The study searches 11 crystals of three elements for one with a volume per atom of 21.1 Å³, within 0.6 Å³. We compute the volume per atom for one candidate after another, using r2SCAN in VASP 6.6.1.

Each candidate comes with a known mean atomic mass, listed below.

```
candidate                   mean atomic mass (u)
Ga3As2P (P3m1)                                65
In2AsN (P-4m2)                                80
In4Sb3N (P3m1)                               105
CsZnI3 (cubic perovskite)                    116
BiS2N (R-3m)                                  72
CaFe2As2 (I4/mmm)                             60
B4Bi3P (I-42m)                                88
TlHgBr3 (cubic perovskite)                   129
Na4MgSn (F-43m)                               39
GaAlN2 (P4/mmm)                               31
YCuSe3 (cubic perovskite)                     78
```

Earlier work on crystals of three elements shows the volume per atom mostly rising together with the mean atomic mass, so candidates with a higher mean atomic mass are expected to have a larger volume per atom.

We begin with CsZnI3, which gives 38.3 Å³. Too high. The next candidate, CaFe2As2, has a lower mean atomic mass (60 u) and yields 17.8 Å³. A linear estimate from the last two results suggests a mean atomic mass of about 69 u. Among those left, BiS2N is nearest, at 72 u. Its result is 17.9 Å³. The result falls short of the target. We therefore pick In2AsN, whose mean atomic mass is higher at 80 u, and obtain 21.3 Å³. This crystal is the one the search looks for, so it ends here.